Selection of a crystal with a chosen mean nearest-neighbour distance from crystals with the antifluorite structure

Among 10 crystals with the antifluorite structure, one is sought whose mean nearest-neighbour distance equals 2.5542 Å to within 0.0300 Å. Candidates are calculated one by one with PBE+D3(BJ) in Quantum ESPRESSO. For all candidates, the mean atomic mass is known in advance. The values are as follows.

```
candidate  mean atomic mass (u)
Li2Se                     30.95
Ag2S                      82.60
Mg2Pb                     85.27
Li2O                       9.96
Al2Au                     83.64
Li2S                      15.31
K2S                       36.75
In2Au                    142.20
Rb2S                      67.67
Na2S                      26.01
```

The choice is guided by earlier results for crystals with the antifluorite structure. In these, a higher mean atomic mass mostly accompanies a larger mean nearest-neighbour distance. For the first candidate, Li2S, the calculated mean nearest-neighbour distance is 2.4115 Å. The result falls short of the target. The next candidate should have a higher mean atomic mass, and Li2Se, at 30.95 u, is chosen. It yields 2.5364 Å. This is the crystal sought. The search ends after two runs.